For InAlN2 (R3m), we look for the biaxial strain in the (0001) plane that brings the in-plane stress to 4.1 GPa, within 1.0 GPa. Each setting is calculated with PET-OMAD-S+D3(BJ), using UPET 0.3.1. The available settings are -3, -1.5, +1.5 and +3 %. Runs at other values are not possible.

The first run, at +3 %, gives 8.8 GPa.

The value so far is too high. Since more stretching needs more tensile stress, the next setting should lie on the side that corrects this, so the next run uses +1.5 %. It gives 4.7 GPa.

Since this lies within the tolerance, the setting is accepted and the search ends.